For ZrSnO4 (C2), the biaxial strain in the (001) plane is sought at which the minimum direct gap equals 4.31 eV to within 0.01 eV. The runs are done with HSE06@PBE in GPAW. Geometries were taken from a prior relaxation with r2SCAN. The available settings are limited to 0, +0.5, +1 and +1.5 %.

The search starts at 0 %, which gives 4.38 eV. With the extreme setting, the first result was too high. The search therefore continued on the one remaining side with +0.5 %, which gave 4.35 eV. A linear estimate points to roughly +1.17 %, so the next run is at the nearest setting, +1 %. It gives 4.32 eV. This lies within the tolerance of the target, so the search ends.